For Ge4Sn (R3m), the aim is a mean nearest-neighbour distance of 2.5518 Å within 0.0020 Å. The biaxial strain in the (010) plane is varied, and each setting is calculated with PBE in CP2K. The calculations are restricted to the following settings: -1.2, 0, +1.2 and +2.4 %.

At 0 %, the starting point, the result is 2.5359 Å. Because stretching a crystal usually moves its atoms apart, a result that is too low tells us which side of the range to try next. We therefore choose +1.2 % and obtain 2.5512 Å. This is within the tolerance of the target, so the search ends here.